Task: find which of 14 crystals of two elements has a band gap of 4.75 eV, within 0.20 eV. The band gap is calculated for one candidate at a time, with HLE17 in VASP. Structures were not relaxed in these runs. They had been relaxed earlier with r2SCAN. Known mean atomic mass for all candidates:

| candidate | mean atomic mass (u) |
|---|---|
| GeSn (P-6m2) | 95.67 |
| ZrO2 (C2/m) | 41.07 |
| SnPb (P-6m2) | 162.95 |
| SiSn (P-6m2) | 73.40 |
| MoN2 (P6_3/mmc) | 41.32 |
| GeSn (P-3m1) | 95.67 |
| TiO2 (I4_1/amd) | 26.62 |
| Cr2Al (I4/mmm) | 43.66 |
| SnS2 (Fd-3m) | 60.94 |
| AlN (P4_2/mnm) | 20.49 |
| Cu5Ag3 (P2/m) | 80.17 |
| GeS2 (I-42d) | 45.58 |
| MoSe2 (rutile) | 84.63 |
| Mg2C3 (Pnnm) | 16.93 |

Earlier results on crystals of two elements are used here. In that group, the band gap is mostly smaller where the mean atomic mass is higher.

1. Run 1 is MoN2. The band gap comes out at 1.07 eV.
2. Too low. We choose AlN, with a lower mean atomic mass of 20.49 u. It gives 4.63 eV.

This is the crystal in question, and the search is done.